The question is at which biaxial strain in the (100) plane the volume per atom of MnAlFe2 (Heusler) reaches 11.184 Å³, within 0.020 Å³. Calculations with PBEsol in the unnamed plane-wave code answer it. Runs can be carried out at -0.75, 0, +0.75 and +1.5 % and at no other settings.

At -0.75 %, the first run gives 10.828 Å³. At this point the value is too low. The relevant fact is that stretching a crystal usually gives it more volume. This points to 0 % as the next setting. The run gives 10.950 Å³. A straight line through the two latest runs suggests about +1.44 %. The run is made at +1.5 %, the closest available setting. It gives 11.194 Å³. This is within the tolerance of the target. The search stops here.